### Finding the biaxial strain in the (001) plane that gives InAs (zinc blende) the wanted mean nearest-neighbour distance

My target is a mean nearest-neighbour distance of 2.6741 Å for InAs (zinc blende), with a tolerance of 0.0020 Å. I vary the biaxial strain in the (001) plane and calculate each setting with PBE in GPAW. My runs are restricted to -2, -1, 0, +1 and +2 %.

I started at -2 %, which gives 2.6568 Å. The value so far was too low. Since stretching a crystal usually moves its atoms apart, I moved to 0 %, on the side this points to, and obtained 2.6732 Å. This meets the target within the tolerance, so I concluded the search after two runs.